**Data on crystals with the half-Heusler structure: selection by Debye temperature**

Sought: a crystal among 9 crystals with the half-Heusler structure whose Debye temperature is 476.0 K, within 7.0 K. The Debye temperature is obtained with PBEsol in GPAW 26.7.0, for one candidate at a time. Earlier calculations provide the mean nearest-neighbour distance of every candidate. The values are shown below.

| candidate | mean nearest-neighbour distance (Å) |
|---|---|
| TaFeSb | 2.55 |
| NbFeAs | 2.44 |
| NbFeSb | 2.55 |
| TiPdSi | 2.52 |
| NbCoGe | 2.44 |
| NbFeBi | 2.60 |
| AlGaAu | 2.61 |
| YNiSb | 2.71 |
| VFeSb | 2.48 |

The choice was guided by earlier results for crystals with the half-Heusler structure, in which the Debye temperature is mostly lower where the mean nearest-neighbour distance is larger.

For the first candidate, TaFeSb, a value of 372.6 K is found.

The last value lies below the target. Moving to a smaller mean nearest-neighbour distance, NbFeAs (2.44 Å) is calculated, and 476.2 K is obtained.

The target 476.0 K is thereby met, so this crystal was taken as the one looked for.